Search over biaxial strain in the (11-20) plane for a target volume per atom of GdS (rock salt)

The aim was to find the biaxial strain in the (11-20) plane at which the volume per atom of GdS (rock salt) reached 22.7 Å³, within 0.1 Å³. This was determined by calculations with SevenNet-0 in SevenNet. Runs were possible only at the following settings: -3, -1.5, 0, +1.5 and +3 %.

The initial setting was −1.5 %, for which 21.7 Å³ was obtained. The current value was too low, and because stretching a crystal usually gives it more volume, the search turned to the side this implied. At +1.5 % the result was 22.3 Å³. From a linear estimate based on the last two runs, the target was expected at about +3.5 %. The next run, at +3 %, gave 22.7 Å³. This value satisfied the tolerance set for the target, and the search finished after three runs in total.